Choosing the share of Co replaced by Ir for a desired transverse speed of sound in GaCo (CsCl type)

The target is a transverse speed of sound of 2.1 km/s for GaCo (CsCl type), with a tolerance of 0.1 km/s, and the setting to be varied is the share of Co replaced by Ir. The calculations are done with MACE-MPA-0 in MACE 0.3.16. Runs can be carried out only at 0, 50, 75 and 100 %, so the answer has to be found among these settings.

The initial run is made at 0 % and gives 2.9 km/s. The search began at one of the two extreme settings, and the value obtained there was too high. This leaves only the settings on a single side as options, and 75 % was run next. It gave 1.9 km/s. By a linear estimate from the two most recent runs, the target lies at about 60 %. The calculation at the nearest available setting, 50 %, gives 2.1 km/s. This result lies close enough to the target, so no further runs are needed.